Among 11 crystals that contain aluminium, we look for one with a formation energy of −0.9364 eV/atom, within 0.0300 eV/atom. The formation energy is calculated with PBE in VASP for one candidate after another. We start from values of volume per atom that were already calculated for every candidate:

```
candidate               volume per atom (Å³)
Al2In3BAs6 (Cm)                        24.53
Y2AlBN4 (Pmm2)                         12.63
Al2Fe6Si3Sn (P3m1)                     14.15
SmCr2AlCu2 (P6/mmm)                    17.03
Al8Co4Ni2PtRh (I4/mmm)                 12.39
MgAlGaSe4 (R3m)                        24.68
ZnAl3FeNi3 (P4mm)                      12.01
AlAuAsBr (R3m)                         26.76
Al4GaInN6 (Pm)                         11.64
Al4In4P3N5 (Pm)                        16.65
TaAlCoRu (P4mm)                        14.07
```

Earlier results for crystals that contain aluminium show that those with a larger volume per atom mostly have a higher formation energy. We use this to guide the choice. The first candidate is Al4In4P3N5, and its formation energy comes out as −0.3528 eV/atom. This is too high, so we turn to a crystal with a smaller volume per atom: Al4GaInN6, whose volume per atom is 11.64 Å³. It gives −0.9403 eV/atom. This value is within the tolerance, so this crystal is the one we wanted.